The aim is to find, among 11 crystals that contain boron, one with a mean nearest-neighbour distance of 1.9589 Å (tolerance 0.0400 Å). Each candidate is calculated in turn with MACE-MPA-0+D3(BJ) in MACE. Each candidate with its known mean atomic mass:

```
candidate         mean atomic mass (u)
B3PN2 (Amm2)                     15.24
In7BAs2P6 (Pm)                   71.89
AlBN2 (P3m1)                     16.45
BN (wurtzite)                    12.41
Al2GaBSb4 (Pm)                   77.69
BPO4 (I-4)                       17.63
AlB3PN3 (Cm)                     16.55
Al2B3PN4 (Imm2)                  17.34
B6P5N (P31m)                     19.48
BP (zinc blende)                 20.89
GaBN2 (P-4m2)                    27.14
```

Earlier results for crystals that contain boron show that those with a higher mean atomic mass mostly have a larger mean nearest-neighbour distance, which guides the choice.

Starting with B3PN2, the mean nearest-neighbour distance comes out as 1.5411 Å. Below the target, hence BP next, whose mean atomic mass of 20.89 u is higher. Result: 1.9415 Å. The result is within tolerance, so this is the crystal sought, and the search ends after two runs.